### Matching a target band gap in AlInAs2 (R3m) by varying the biaxial strain in the (0001) plane

The biaxial strain in the (0001) plane is sought at which the band gap of AlInAs2 (R3m) reaches 0.628 eV, within 0.005 eV. This is answered by calculations with TPSS in VASP 6.6.1. The runs are limited to -1, 0, +1 and +2 %.

At 0 %, a first value of 0.608 eV is obtained.

This is too low. From one run, the direction is not known. So a second run is made at −1 %. It gives 0.625 eV.

The result is close enough to 0.628 eV, and the search is complete.